Target density of states near the Fermi level in crystals of space group P3m1

Which of 14 crystals of space group P3m1 has a density of states near the Fermi level of 0.31 states/eV per atom, within 0.01 states/eV per atom? We calculate the density of states near the Fermi level for one candidate at a time with PBE in GPAW. The structures used here come from an earlier relaxation with LDA.

The mean atomic mass is already known for each candidate:

| candidate | mean atomic mass (u) |
|---|---|
| Ga3SbAsP | 72.8 |
| HfMoPC | 79.4 |
| HfTaNbC3 | 81.4 |
| TaNbWC3 | 82.3 |
| Si3Ge3C2 | 40.8 |
| Si3Sn3C2 | 58.1 |
| CdSiP2 | 50.6 |
| InCoTeSe | 95.1 |
| ZrMoCN | 53.3 |
| Si3Pb3C2 | 91.2 |
| HfMoAsC | 90.3 |
| HfMoCN | 75.1 |
| LuCoTeSe | 110.1 |
| TaNbVC3 | 60.1 |

The choice follows a trend seen in earlier results for crystals of space group P3m1. When the mean atomic mass is higher, the density of states near the Fermi level is mostly higher too.

1. First we calculate Ga3SbAsP. The density of states near the Fermi level is 0.02 states/eV per atom.
2. Below the target, so we move to a higher mean atomic mass. LuCoTeSe has 110.1 u and gives 0.70 states/eV per atom.
3. A linear estimate from the last two results gives a mean atomic mass of about 88.7 u. The closest remaining candidate is HfMoAsC, at 90.3 u. The result is 0.47 states/eV per atom.
4. The last two results give a linear estimate: a mean atomic mass of about 76.5 u. Of the candidates left, HfMoCN is closest, at 75.1 u. It gives 0.35 states/eV per atom.

No crystal was found. The mean atomic mass of the wanted crystal is expected to lie between 72.8 u and 75.1 u, given the results and the rule that guided the search. None of the remaining candidates falls there. The nearest value came from HfMoCN: 0.35 states/eV per atom. The search used four runs in total.